**Biaxial strain in the (0001) plane and the density of NiMoP2 (P-3m1)**

The aim of this series of runs is to find the biaxial strain in the (0001) plane at which the density of NiMoP2 (P-3m1) reaches 6.683 g/cm³, within 0.010 g/cm³. Each run is a MACE-MPA-0 calculation in MACE 0.3.16. The settings available for runs are -1.6, -0.8, 0, +0.8 and +1.6 %, and each run uses exactly one of them.

The search begins at 0 %, where the result is 6.744 g/cm³. The value so far was too high, and since stretching a crystal usually lowers its density, the search moved to +1.6 %, which gave 6.620 g/cm³. From a straight line through the previous two points, the target should lie at about +0.79 %. The run at +0.8 %, the closest setting available, returns 6.682 g/cm³. With this the search was complete, since the result is within the tolerance.